Task: among 9 crystals that contain cobalt, locate one whose maximum lasting d-shell moment lies within 0.100 μB of 2.843 μB. Each candidate gets its own PBEsol+DMFT calculation in w2dynamics 1.1.5 on the bands of Quantum ESPRESSO 7.5. We take structures that were relaxed beforehand with r2SCAN, not with the method of these calculations. The calculations assume a paramagnet at 600 K. The maximum instantaneous d-shell moments of the candidates come from earlier calculations and are listed below.

```json
[
  {"candidate": "VCo", "structure": "CsCl type", "max. instantaneous moment of a d shell (μB)": 1.99},
  {"candidate": "Co2SiGe3", "structure": "Pn-3m", "max. instantaneous moment of a d shell (μB)": 1.31},
  {"candidate": "Ti4Al3CoCu8", "structure": "P4/mmm", "max. instantaneous moment of a d shell (μB)": 1.70},
  {"candidate": "Mn4Co8PbSb3", "structure": "Pm-3m", "max. instantaneous moment of a d shell (μB)": 3.76},
  {"candidate": "Ta2Al3Co", "structure": "R-3m", "max. instantaneous moment of a d shell (μB)": 1.40},
  {"candidate": "V2Co4Si3Ge", "structure": "Amm2", "max. instantaneous moment of a d shell (μB)": 2.35},
  {"candidate": "CoPtH6", "structure": "R-3", "max. instantaneous moment of a d shell (μB)": 1.35},
  {"candidate": "TiCo2Ge", "structure": "Heusler", "max. instantaneous moment of a d shell (μB)": 1.44},
  {"candidate": "TiCoGe", "structure": "P-62m", "max. instantaneous moment of a d shell (μB)": 1.61}
]
```

For crystals that contain cobalt, earlier results link a larger maximum instantaneous d-shell moment to a larger maximum lasting d-shell moment in most cases. That guides which candidate comes next.

We start with TiCo2Ge and get 0.491 μB. That is too low, so we move to a crystal with a larger maximum instantaneous d-shell moment: Mn4Co8PbSb3, at 3.76 μB. It gives 3.624 μB. Above target, so a smaller maximum instantaneous d-shell moment is next: VCo (1.99 μB) gives 0.828 μB. We need a higher value and turn to V2Co4Si3Ge, with a larger maximum instantaneous d-shell moment of 2.35 μB. It returns 1.379 μB. The search ends with no match after four runs. Judging by the results and the guiding rule, the wanted maximum instantaneous d-shell moment lies between 2.35 μB and 3.76 μB, but the untried candidates offer nothing there. The best result remains 3.624 μB for Mn4Co8PbSb3.